At which number of layers does the ionisation energy of SnSe2 (CdI2 type) reach 5.868 eV, within 0.005 eV? Calculations with RPBE in GPAW 26.7.0 answer this. The atomic positions and cell shapes are relaxed beforehand with PBE+D3(BJ). We can compute the crystal only at 1, 2, 3 and 4 layers.

Starting at 3 layers, we get 5.839 eV. We are below the target but cannot yet tell which way to move, so the next run uses 1 layer and returns 5.891 eV.

With 1 layer and 3 layers on either side of the target, we choose 2 layers between them and obtain 5.869 eV. This one is within the tolerance, and the search finishes.